For GaInN2 (Pmn2_1), I searched for the biaxial strain in the (001) plane that sets its density to 6.230 g/cm³, within 0.020 g/cm³, using PET-OMat-S in UPET. Only the following settings could be computed: -2, -1, 0, +1 and +2 %.

The first calculation, at 0 %, comes out at 6.399 g/cm³. So far the value was too high. It is well established that stretching a crystal usually lowers its density, so the next setting to try was +2 %, and it gave 6.226 g/cm³. That result lies within the tolerance, so two runs were all it took.